Search over strain along [0001] under uniaxial stress for a target density of Al2GaN3 (P3m1)

The question addressed is at which strain along [0001] under uniaxial stress the density of Al2GaN3 (P3m1) reaches 4.067 g/cm³, within 0.004 g/cm³. This is answered by PBE calculations in GPAW. For this question, results can be obtained at 0, +1, +2 and +3 % only.

A first run was made at 0 %, giving 4.092 g/cm³.

The result so far is too high. Given that stretching a crystal usually lowers its density, the appropriate next setting is +1 %, and the value obtained with it is 4.066 g/cm³.

As the target is reached within the tolerance, the search is stopped. Two runs were made in all.